Tuning the band gap of SiC (zinc blende) through the thickness of a hydrogen-capped film with (110) faces

Which thickness of a hydrogen-capped film with (110) faces gives SiC (zinc blende) a band gap of 1.587 eV? A result within 0.050 eV counts as a hit. Runs are made with PBEsol in VASP. These calculations start from structures relaxed with PBE. Settings in between cannot be run. The allowed settings are 6.2, 10.8, 15.5 and 20.1 Å.

We start at 6.2 Å. The result is 2.342 eV. The first run used the setting at one end of the range, and its result was too high. Only settings on one side of it are left. The next run uses 10.8 Å. It gives 1.687 eV. The step went in the right direction. It was not large enough. At 15.5 Å we get 1.565 eV. The run at 15.5 Å gives 1.565 eV. That is close enough to 1.587 eV. We needed three runs in total.